At which biaxial strain in the (100) plane does the band gap of Ge2Se3S (C2) reach 2.617 eV, within 0.007 eV? Calculations with HSE06@PBE in GPAW 26.7.0 answer this. Relaxation of the structures was done earlier, using PBE. Runs can only be done at -1, 0, +1 and +2 %.

At 0 %, the first value is 2.600 eV. The value is too low. With only one run the direction is unknown, so the next run is at +1 %. It gives 2.637 eV. No available setting meets the target. The neighbouring settings 0 % and +1 % give results on either side of 2.617 eV, but both miss the tolerance. Closest is 0 %, at 2.600 eV. Linear interpolation puts the target at about +0.5 %.